## Choosing from crystals that contain magnesium on the basis of density

The task is to find, among 8 crystals that contain magnesium, one with a density of 5.956 g/cm³ to within 0.070 g/cm³. Candidates are calculated one by one with r2SCAN+SOC in the unnamed code.

The mean atomic mass of each candidate is already known and is listed below.

| candidate | structure | mean atomic mass (u) |
|---|---|---|
| MgAu3 | P6_3/mmc | 154 |
| MgZn2 | cubic Laves | 52 |
| MgZn5Te6 | P-31m | 93 |
| MgCdTe2 | P-3m1 | 98 |
| MgCuAgSiSe4 | I-4 | 67 |
| LaMg2Zn2 | I4/mmm | 64 |
| MgSi2GeN4 | I-4 | 26 |
| Mg5ZnTe6 | P-31m | 79 |

In earlier results for crystals that contain magnesium, those with a higher mean atomic mass have mostly shown a higher density. The search makes use of this.

The first candidate is MgCuAgSiSe4, with a density of 4.775 g/cm³.

The value lies below the target, so Mg5ZnTe6, whose mean atomic mass of 79 u is higher, is calculated next, giving 5.082 g/cm³.

Drawing a straight line through the two latest results gives a mean atomic mass of roughly 113 u. MgCdTe2, with 98 u, is nearest among those remaining and returns 5.928 g/cm³.

This crystal meets the target within the tolerance and is the one sought, found after three runs.